Using r2SCAN in VASP, we calculate the ionisation energy of 12 films that contain potassium in sequence until one reaches 3.127 eV within 0.100 eV. The crystal structures were relaxed beforehand with PBEsol. Previous calculations provide the following values of band gap for the candidates:

```
candidate,crystal structure,film,band gap (eV)
KSnAs(10-10),–,"7 Å, As at the surface",0.53
K3AuGe4(100),Pmmn,13.1 Å,0.69
K3Se2Cl3O7(010),–,"8 Å, Se at the surface",2.70
KScO2(11-20),R-3m,9.6 Å,3.22
KF(110),rock salt,9.4 Å,5.52
KMgSb(10-10),P6_3mc,8.3 Å,1.14
K4ZnAs2(11-20),R-3m,14.2 Å,0.75
KLaTiO4(100),P4/nmm,3.8 Å,3.94
KGdS2(11-20),R-3m,6.1 Å,1.86
Cs2RbKS6(010),Cm,15.3 Å,1.74
CsKZn2P2(11-20),–,"8 Å, Cs at the surface",1.64
KNaI2(11-20),R-3m,9.4 Å,4.18
```

For films that contain potassium, a higher ionisation energy has mostly been found together with a larger band gap, and the selection relies on this.

We start with KLaTiO4(100), which gives 5.524 eV. To lower the result, the search moves to a smaller band gap with K4ZnAs2(11-20) (0.75 eV), which gives 2.931 eV. Linear estimation gives a band gap of about 0.99 eV for the target. Among the candidates left, KMgSb(10-10) lies nearest at 1.14 eV, and its result is 2.646 eV. Contrary to the expected trend, KMgSb(10-10) moves the result away from the target. The band gap is clearly not the whole story. Since the value lies below the target, we choose Cs2RbKS6(010), a crystal with a larger band gap (1.74 eV). It returns 4.633 eV. From a straight line through the latest two points, the target corresponds to a band gap of about 1.29 eV. We calculate CsKZn2P2(11-20) (1.64 eV), the closest match, and obtain 3.107 eV. This is the crystal sought, and the search ends after five runs.